### The pressure that gives Cs2NaYCl6 (Fm-3m) a chosen effective electron mass

For Cs2NaYCl6 (Fm-3m), the effective electron mass depends on pressure. The aim is a value of 1.339 mₑ, within 0.010 mₑ. The calculations are done with r2SCAN in VASP 6.6.1. The settings at which a calculation may be performed are restricted to 0, 0.5, 1 and 1.5 GPa.

A first calculation at 0 GPa gives 1.449 mₑ. The first value was too high. It came from a setting at the end of the range. Every other setting lies on the same side. We try 1 GPa and get 1.316 mₑ. Now the target is enclosed by the runs at 0 GPa and 1 GPa. The next setting, 0.5 GPa, sits between them. It gives 1.376 mₑ. Result: no setting fits. The neighbours 0.5 GPa and 1 GPa straddle the target of 1.339 mₑ. Both miss it by more than the tolerance. The closer value is 1.316 mₑ, for 1 GPa. A straight line between the two results reaches the target at about 0.81 GPa.